### A search of crystals of four elements for a specified effective electron mass

Using LDA in Quantum ESPRESSO, the effective electron mass is calculated for one candidate after another, in order to find which of 13 crystals of four elements reaches 1.088 mₑ within 0.040 mₑ. Prior to the calculations, each crystal structure had been relaxed with PBE+D3(BJ).

The values of band gap from earlier calculations are collected in the following table.

| candidate | structure | band gap (eV) |
|---|---|---|
| Zr2BrN2Cl | R3m | 1.54 |
| Cs2CaH2Cl2 | P4/mmm | 3.44 |
| CaCdH4O4 | P2/m | 2.44 |
| Na2CuBr2Cl | P3m1 | 1.41 |
| ZrTi3N4Cl4 | Cmm2 | 0.75 |
| RbBH8O7 | P-1 | 3.75 |
| ZrHfTi2O8 | Pmm2 | 2.20 |
| K2CaH2Cl2 | P4/mmm | 3.16 |
| MgAl2Se2S2 | R-3m | 2.07 |
| Ga4TeSe2S | R3m | 0.36 |
| W2Mo2TeSe7 | P3m1 | 0.48 |
| Li2CuBr2Cl | P3m1 | 2.07 |
| Sb2SeSI2 | Pmc2_1 | 1.20 |

Earlier results for crystals of four elements show that those with a larger band gap mostly have a larger effective electron mass. This guides the choice of candidates.

1. For ZrHfTi2O8, the first candidate, the calculation gives 0.905 mₑ.
2. To raise the result, the search moves to a larger band gap: CaCdH4O4, with 2.44 eV, gives 0.390 mₑ.
3. The result for CaCdH4O4 moved away from the target, contrary to the rule of thumb. The band gap is therefore not all that determines the result. The search continues. Since the value is too low, a candidate with a larger band gap is chosen, namely RbBH8O7 (3.75 eV). The calculation gives 2.240 mₑ.
4. The last two results suggest, by a linear estimate, a band gap of about 2.93 eV. K2CaH2Cl2 is closest among those left, at 3.16 eV. It yields 0.801 mₑ.
5. A straight line through the last two results puts the target at a band gap of about 3.28 eV. Of the crystals left, Cs2CaH2Cl2 comes nearest, with 3.44 eV. It gives 1.072 mₑ.

As this agrees with the target value of 1.088 mₑ within the tolerance, this crystal is the one sought.